Finding the strain along [010] under uniaxial stress that gives MgGeN2 (Pna2_1) a chosen band gap

We want the strain along [010] under uniaxial stress at which MgGeN2 (Pna2_1) has a band gap of 4.600 eV, give or take 0.008 eV, and find it with GLLB-SC in GPAW. The geometries used here come from an earlier relaxation with PBEsol. We can run calculations at 0, +1, +2 and +3 % and at no other settings.

A first calculation at +3 % yields 4.538 eV.
With the first run at the end of the available range and its result too low, the search can only move one way. Next is +1 %, which gives 4.651 eV.
From a straight line through the last two runs, the target should lie near +1.9 %. A run at +2 %, the nearest setting on offer, gives 4.595 eV.
This meets the target of 4.600 eV within the tolerance, so no further runs are needed.